For Al4C3 (R-3m), the pressure is to be found at which the Young's modulus equals 291.3 GPa within 2.0 GPa. To this end, a series of calculations is performed in Quantum ESPRESSO with PBEsol. Runs were possible at 0, 4, 8, 12 and 16 GPa only, and the discussion below is confined to these settings.

The first calculation, at 16 GPa, gives 320.6 GPa. An extreme setting was chosen for the first run, and the result exceeds the target. Consequently the search is confined to one side of the range. The next run, at 12 GPa, returns 312.0 GPa. Linear estimation from the two latest runs suggests a setting of about 2.4 GPa. The nearest available choice, 4 GPa, is calculated next and yields 291.2 GPa. The result agrees with the target of 291.3 GPa to within the tolerance, so no further runs are required.

The runs described above are collected in the table below, in the order in which they were carried out.

| pressure (GPa) | Young's modulus (GPa) |
|---|---|
| 16 | 320.6 |
| 12 | 312.0 |
| 4 | 291.2 |